# Matching a required volume per atom within a set of crystals of space group C2

We now seek, among 14 crystals of space group C2, a crystal with a volume per atom of 10.50 Å³, allowing 0.80 Å³. The volume per atom is obtained with PBEsol in the unnamed plane-wave code for one candidate after another. The following table lists the known mean atomic mass of every candidate.

```
candidate      mean atomic mass (u)
B3BiO6                         33.7
Ga2Cu2SeS3                     55.2
Cd2Sn2Sb3P                    107.3
YAlSi2O7                       25.8
Hg6TeS5                       124.3
In2CuAgTe2Se2                 101.8
Ga2CuAgTe2Se2                  90.5
Cd2Pb2Sb3P                    129.4
FePdSn3Pb                     120.9
Ga3In2As2N3                    63.1
Cd2Ge2Sb3P                     95.8
Zn3SiGe2P6                     46.3
MgZnSi2Sb2As2                  67.4
Ga4Cu2P2Se3S                   61.4
```

Within crystals of space group C2, earlier results show a higher mean atomic mass mostly paired with a larger volume per atom, and this is what guides the choice here.

Starting with Ga2CuAgTe2Se2, we find a volume per atom of 25.48 Å³. The result lies above the target. We therefore turn to a crystal with a lower mean atomic mass, namely YAlSi2O7 (25.8 u), and obtain 10.93 Å³. This crystal is therefore the one we were looking for.